My aim is a crystal among 16 crystals of four elements with a maximum zone-centre phonon frequency without LO shift of 433.6 cm⁻¹, give or take 30.0 cm⁻¹. I run PBEsol calculations in VASP for one candidate after another.

I start from earlier calculations, which give the bulk modulus for every candidate:

```
candidate    structure  bulk modulus (GPa)
Rb2K2Br2O       I4/mmm                  16
Ga6Sb3AsP2        P3m1                  62
Ba2HfTiO6         Amm2                 146
LaSc2BiO6           R3                 127
Hg4TeSe2S       P4/mmm                  65
YAl2GaN4         P-42m                 165
Al5SbAs2P2        Imm2                  73
Mg2GaIn3O8        R-3m                 148
Al3Ga2As3P2         Cm                  77
LuYSi2O7            C2                 151
LiLaCdSb2         Pmmm                  53
TiTaWC3           I4mm                 331
BaCa2AsP          P4mm                  30
Zn2GeSnN4           Pc                 161
YPbPS           P4/mmm                  76
Si2GeSnO8         Imm2                 237
```

For crystals of four elements, the maximum zone-centre phonon frequency without LO shift is mostly higher where the bulk modulus is higher, according to earlier results. This guided my choice. The first calculation, for BaCa2AsP, gives 322.0 cm⁻¹. The value is below the target. I therefore chose Hg4TeSe2S, with its higher bulk modulus of 65 GPa, and got 215.1 cm⁻¹. Against the rule of thumb, Hg4TeSe2S took the result further from the target. The bulk modulus is clearly not the only factor, and the search goes on. Since the result is too low, I moved to Ba2HfTiO6, whose bulk modulus is higher at 146 GPa. The result is 708.3 cm⁻¹. A straight line through the last two results puts the target at a bulk modulus of about 101 GPa. Of the remaining candidates, Al3Ga2As3P2 comes nearest (77 GPa), and it gives 420.6 cm⁻¹. With this result, I have found the crystal I was looking for, after four runs.